We have 12 point defects in crystals that contain titanium and want one whose defect formation energy is 3.5 eV, give or take 0.3 eV. The defect formation energy is calculated with Quantum ESPRESSO 7.5 at the PBE level, one crystal at a time. Earlier calculations give the maximum shift of a host atom for every candidate, as shown here.

```
candidate	crystal structure	defect	max. shift of a host atom (Å)
Ti2CN	P4/mmm	N-on-C antisite, cell of 32 atoms	0.0
BaTiO3	Amm2	O vacancy (next to 1 Ti), cell of 29 atoms	0.3
Ti3NbN4	P4/mmm	N vacancy (next to 4 Nb and 2 Ti), cell of 31 atoms	0.0
Ti2AlN	P6_3/mmc	H interstitial, cell of 33 atoms	0.1
Ti4Si3Ge	Cmmm	Ge-on-Si antisite (next to 2 Ge, 2 Si and 8 Ti), cell of 32 atoms	0.1
TiAl	WC type	Al vacancy, cell of 35 atoms	0.0
TiIrO4	Pmmm	Ir vacancy (site 2 of 2), cell of 23 atoms	0.2
BaSrTi2O6	P4mm	Ti vacancy (6-fold site), cell of 39 atoms	0.5
TiNb2MoN4	P3m1	Nb-on-Mo antisite, cell of 32 atoms	0.0
TiTaGaO6	P4_2nm	O vacancy (site 2 of 3), cell of 35 atoms	0.8
HfTiS4	–	Hf-on-Ti antisite, sheet, cell of 36 atoms	0.1
TiVCN	R3m	C vacancy, cell of 27 atoms	0.2
```

In earlier results for point defects in crystals that contain titanium, the maximum shift of a host atom and the defect formation energy mostly rise together, with a larger maximum shift of a host atom going with a higher defect formation energy. This tells us which candidate to pick.

First, the Ge-on-Si antisite in Ti4Si3Ge: the calculation gives 0.1 eV.

Too low. Following the rule of thumb, we move to a larger maximum shift of a host atom and try the O vacancy in BaTiO3 (0.3 Å), which gives 5.3 eV.

That is too high, so we pick a crystal with a smaller maximum shift of a host atom: the Ir vacancy in TiIrO4, whose maximum shift of a host atom is 0.2 Å. It gives 3.6 eV.

This is within the tolerance, so this crystal is the one we were looking for.